For GaInS3 (Cmc2_1), the aim is an in-plane stress of 1.1 GPa, within 0.2 GPa, by adjusting the biaxial strain in the (010) plane. Each run is calculated with r2SCAN+D3(BJ) in the unnamed code. Calculations are available only at -1.5, -0.75, +0.75 and +1.5 %.

A first calculation at -0.75 % gives -1.1 GPa.

Since more stretching needs more tensile stress and the present value is too low, +0.75 % is the natural next setting. It yields 1.0 GPa.

The result meets the target of 1.1 GPa within the tolerance, so the search stops here.